Finding the biaxial strain in the (0001) plane that gives NbVC2 (P-6m2) the wanted volume per atom

For NbVC2 (P-6m2), we search for the biaxial strain in the (0001) plane that gives a volume per atom of 10.02 Å³ within 0.04 Å³, calculating each setting with PBE in GPAW 26.7.0. Keep in mind that calculations are available only at -4.5, -3, -1.5 and 0 %, so the answer has to be one of these settings.

We start at 0 % and obtain 10.51 Å³. So far the result is too high. Recall that stretching a crystal usually gives it more volume. Following that, we try -1.5 % next and obtain 10.26 Å³.

Drawing a straight line through the last two results, we expect the target at about -2.9 %. The nearest setting we can use is -3 %, and it gives 10.01 Å³. That is within the tolerance, which ends the search after three runs.